Which value of the biaxial strain in the (001) plane gives TiTaRu2 (P4/mmm) the wanted volume per atom

We sought the biaxial strain in the (001) plane at which the volume per atom of TiTaRu2 (P4/mmm) reaches 15.12 Å³, within 0.01 Å³. The volume per atom was calculated with r2SCAN in VASP 6.6.1. Only -1, -0.5, 0, +0.5 and +1 % are available as settings for the runs.

We started at 0 %. This gives 15.08 Å³.

It is known that stretching a crystal usually gives it more volume. The result so far was too low, so the next setting was +1 %. This gave 15.17 Å³.

From a straight line through the last two results, the target lies at about +0.44 %. At +0.5 %, the closest setting, the value is 15.11 Å³.

This meets the target within the tolerance. The search required three runs.